Search over volume per atom for PbSe (zinc blende): the pressure should come to 1.1 GPa within 0.2 GPa. Calculations: r2SCAN, VASP. Only the settings 37.707, 38.911, 40.142, 41.318 and 42.521 Å³ are open for runs.

Run 1 at 41.318 Å³ yields −0.9 GPa.

Current value: too low. It is known that a smaller volume means a higher pressure. This points to 38.911 Å³ as the next setting, and it gives 1.1 GPa. That lies close enough to the target of 1.1 GPa, and the search stops here after two runs.